Goal of this workflow: a volume per atom of 24.089 Å³ (within 0.040 Å³) for Si10GeSn5 (P2), reached by adjusting the biaxial strain in the (100) plane. Each run is an r2SCAN calculation in VASP. Calculations are possible at -1, 0, +1 and +2 %, and at no other settings.

The first run, at +2 %, gives 24.966 Å³. So far the value is too high, and stretching a crystal usually gives it more volume. That points to +1 % as the next setting, and it gives 24.692 Å³. From the last two runs, a linear estimate lands at about -1.2 %. The closest setting we have is -1 %. There the value is 24.108 Å³. The result falls within the tolerance, which completes the search.